**Going through crystals of space group P4/mmm that contain platinum for one with the wanted density**

Task: among 10 crystals of space group P4/mmm that contain platinum, find one with a density of 7.9 g/cm³ to within 0.3 g/cm³. Candidates are calculated one after another with MACE-MPA-0 in MACE. Known mean atomic mass values for the candidates:

| candidate | mean atomic mass (u) |
|---|---|
| Mn6PtRuN2 | 65.4 |
| Al3Cu2Pt | 67.2 |
| Fe4Co3Pt | 74.4 |
| FeNi2Pt | 92.1 |
| FeCo6Pt7 | 126.8 |
| PtRh | 149.0 |
| Al4CoNi2Pt | 59.9 |
| Fe6AuPt | 90.9 |
| NiPt6Si | 157.2 |
| Al5PtW2 | 87.2 |

Among crystals of space group P4/mmm that contain platinum, a higher mean atomic mass mostly goes with a higher density in earlier results. We use that to guide the choice. The first run is NiPt6Si, giving 17.8 g/cm³. Since the value exceeds the target, the next candidate is Al4CoNi2Pt, whose mean atomic mass is lower at 59.9 u. Its result is 7.9 g/cm³. This is the crystal we were looking for, found after two runs.